We search among 11 crystals of space group P31m for one with a band gap of 2.764 eV within 0.100 eV, computing one candidate after the other with HSE06 in VASP. The table below lists the formation energy for each candidate, taken from earlier calculations.

| candidate | formation energy (eV/atom) |
|---|---|
| Al2InSi3C3N3 | -0.648 |
| Zn6Te5S | -0.642 |
| Si6Ge5C | 0.096 |
| Zn6TeS5 | -0.859 |
| In6AsN5 | 0.048 |
| Al2GaAg3S6 | -0.697 |
| Cd5HgSe6 | -0.679 |
| CdHg5Se6 | -0.374 |
| Al6AsN5 | -1.227 |
| MgZn3Cd2S6 | -0.954 |
| AlIn2Si3C3N3 | -0.375 |

Earlier results for crystals of space group P31m show that those with a higher formation energy mostly have a smaller band gap. We use this to guide the choice.

The search begins with Zn6Te5S and obtains 1.988 eV. Too low, so we turn to a lower formation energy and pick Zn6TeS5 (-0.859 eV/atom). The result is 2.817 eV. This meets the target 2.764 eV, so this crystal is the one we look for. The search ends after two runs.